Target: a density of 7.39 g/cm³ for Ti3Pd3Si2Ge (P-62m), with a tolerance of 0.01 g/cm³. We vary the biaxial strain in the (0001) plane and calculate each case with r2SCAN in VASP. The settings we can actually compute are -3.6, -2.4, -1.2 and 0 %, and no others.

At -3.6 % the result is 7.49 g/cm³.

The value so far is too high. Since stretching a crystal usually lowers its density, the next setting to try is -1.2 %, and it gives 7.31 g/cm³.

Drawing a line through the last two points puts the target near -2.3 %. We take -2.4 %, the closest option, and get 7.40 g/cm³.

The result matches 7.39 g/cm³ within the tolerance, which ends the search after three runs.

Laid out in one table, in the order they were done, the runs look like this:

```
strain (%)  density (g/cm³)
-3.6                   7.49
-1.2                   7.31
-2.4                   7.40
```